## Tuning the density of Ba2SiO4 (Pnma) through the pressure

Using UPET 0.3.1 and PET-OMAD-S, we look for the pressure at which the calculated density of Ba2SiO4 (Pnma) equals 5.75 g/cm³, allowing a deviation of 0.02 g/cm³. Keep in mind that runs are available only at 0, 1.5, 3 and 6 GPa, so the answer has to be one of these values.

As a starting point we take 0 GPa, and the result is 5.54 g/cm³. Our current result is too low, and we know that pressure raises the density. This tells us which side of the range to search, and the next run, with 1.5 GPa, gives 5.65 g/cm³. The linear estimate based on the last two runs is about 2.9 GPa. Since 3 GPa is the nearest setting we have, we run there and find 5.75 g/cm³. Since the value now falls within the tolerance, no further runs are needed, and the search finishes after three runs.

For reference, all of these runs are collected in the following table in the order they were made.

| pressure (GPa) | density (g/cm³) |
|---|---|
| 0 | 5.54 |
| 1.5 | 5.65 |
| 3 | 5.75 |